The mean nearest-neighbour distance of crystals of three elements: a search for a target value

Which crystal should we pick? The candidates are 12 crystals of three elements. The goal is a mean nearest-neighbour distance of 2.468 Å, within 0.040 Å. We compute the mean nearest-neighbour distance of each candidate separately, with MACE-MPA-0 in MACE. To guide the choice, we use the mean atomic mass. It is known for all candidates, as listed below.

```
candidate                  mean atomic mass (u)
NaAlTe2 (I4/mcm)                             76
LiTaRu2 (Heusler)                            98
Ru6MoSi6 (P6/mmm)                            67
GaInTe2 (R-3m)                              110
Ba4S3O (Pm-3m)                               83
IrRu3O8 (Immm)                               52
TiNb4N5 (I4/mmm)                             49
Co2Ni2Cu (Immm)                              60
NaPbO2 (P4/mmm)                              66
CaOsS3 (cubic perovskite)                    65
Si2GeC3 (P6_3mc)                             27
In5P4N (R3m)                                 71
```

Among crystals of three elements, a higher mean atomic mass mostly goes with a larger mean nearest-neighbour distance. This guides our choice.

We start with NaAlTe2. The result is 2.865 Å. Above the target, so the next candidate should have a lower mean atomic mass. IrRu3O8, at 52 u, gives 1.979 Å. Draw a straight line through the last two results. It puts the target at a mean atomic mass of about 65 u. Of the candidates left, CaOsS3 comes nearest, at 65 u. It gives 2.549 Å. Since the value exceeds the target, the next candidate should have a lower mean atomic mass. This is Co2Ni2Cu, at 60 u, which yields 2.484 Å. So this is the crystal that matches the target of 2.468 Å. The search ends.